Calculations with PBEsol in the unnamed code, made for one candidate at a time, are used to identify which of 12 crystals of four elements has a minimum optical phonon frequency of 113.66 cm⁻¹, within 3.00 cm⁻¹.

Earlier calculations give the bulk modulus of each candidate, as listed below.

| candidate | structure | bulk modulus (GPa) |
|---|---|---|
| In4GeSb2Se | I-42m | 43.95 |
| K2Na2I2O | I4/mmm | 17.61 |
| Mg2GaIn3O8 | R-3m | 146.46 |
| TaWMoAs3 | P3m1 | 200.94 |
| AlIn4As2P3 | R3m | 65.02 |
| Mg2Hg2TeSe3 | R3m | 45.33 |
| Al2Ga4Sb3P3 | P3m1 | 62.83 |
| InAgHg2Te4 | I-42m | 43.29 |
| CdAg2SiSe4 | I-42m | 58.32 |
| Mg2GaAgTe4 | I-42m | 41.57 |
| Al3NiPtRu | P4mm | 197.30 |
| RbY2CuS4 | Cmcm | 58.94 |

For crystals of four elements, earlier results indicate that the minimum optical phonon frequency is mostly higher where the bulk modulus is higher. This trend guides the choice.

First in line is AlIn4As2P3. Its calculated minimum optical phonon frequency is 33.34 cm⁻¹.

A higher bulk modulus is needed after this low result, and Al3NiPtRu, at 197.30 GPa, is calculated next, giving 96.20 cm⁻¹.

Too low a result leads to TaWMoAs3, a candidate with a higher bulk modulus (200.94 GPa). The calculation gives 111.84 cm⁻¹.

That crystal meets the target of 113.66 cm⁻¹, and the search stops here.